It is to be determined at which biaxial strain in the (0001) plane the minimum direct gap of MgZnSe2 (P3m1) reaches 1.96 eV, within 0.01 eV. This is answered by calculations with r2SCAN in GPAW 26.7.0. The crystal structures used here had been relaxed beforehand with PBE. Only the settings 0, +0.8, +1.6 and +2.4 % are available for runs.

The first run is made at 0 % and gives 2.12 eV. With the first run made at a limit of the range and its value too high, settings on only one side are left for consideration. +0.8 % is selected next. The result is 2.07 eV.

A straight line through the last two runs reaches the target at about +2.56 %. The nearest available setting, +2.4 %, is used next and gives 1.86 eV. A linear estimate places the target at about +1.64 %. Since +1.6 % is the nearest setting available, the next run is made there, with a result of 1.96 eV. With this result inside the tolerance, the search is complete after four runs.